Screening crystals of space group P4/mmm for a given volume per atom

The task is to find a volume per atom of 12.49 Å³, within 0.40 Å³, among 12 crystals of space group P4/mmm. Candidates are calculated one at a time using PBE+U in VASP 6.6.1.

The table below lists the mean atomic mass of each candidate, which is already known:

```
candidate,mean atomic mass (u)
BaPd2As2,100.0
Na3CdNi2F9,31.3
CsBa2V3O10,45.0
Ge2TeS,76.2
RbSr2V3O10,35.8
SrYNi2O5,41.5
Ca2YMn3O8,33.0
Rb2KNi3F9,37.1
KBa2V3O10,39.2
RbTa3Co2O10,56.6
RbBa2V3O10,42.1
Rb2CaMnF6,38.0
```

The choice is guided by earlier results for crystals of space group P4/mmm: where the mean atomic mass is higher, the volume per atom is mostly larger as well.

1. First, CsBa2V3O10: the result is 14.49 Å³.
2. To bring the value down, the next candidate has a lower mean atomic mass. This is Ca2YMn3O8 at 33.0 u, giving 12.45 Å³.

The result is close enough to 12.49 Å³, and this crystal completes the search.